Suppose we want the density of CuCl2 (C2/m) to be 3.49 g/cm³, give or take 0.01 g/cm³. What biaxial strain in the (001) plane is needed? Calculations with PBE+D3(BJ), using VASP, will tell us. Only the following settings are available for the runs: -2.25, -1.5, -0.75 and 0 %.

Our first calculation is at -2.25 %. The result is 3.56 g/cm³. At the moment the value is too high. It helps to recall that stretching a crystal usually lowers its density. Following this, we choose -0.75 %, and the result is 3.49 g/cm³. This is within the tolerance, so the search ends here.